At which pressure does the lattice parameter a of Pd2Pt2Si3Ge (Pm) reach 5.44 Å, within 0.01 Å? This section answers the question with PBEsol calculations in SIESTA 5.4.2. Calculations are available only at 0, 5, 10, 15 and 20 GPa.

The search starts at 0 GPa, where the result is 5.63 Å. So far the value is too high. It is known that pressure usually shortens the lattice parameters. The next run accordingly used 5 GPa and obtained 5.57 Å. A linear estimate from the last two runs places the target near 15.8 GPa. The closest setting that can be used is 15 GPa, and it yields 5.47 Å. From a linear estimate through the last two points, the target lies at about 18.0 GPa. The next run therefore uses 20 GPa and gives 5.43 Å. This satisfies the tolerance around the target 5.44 Å, and the search concludes after four runs.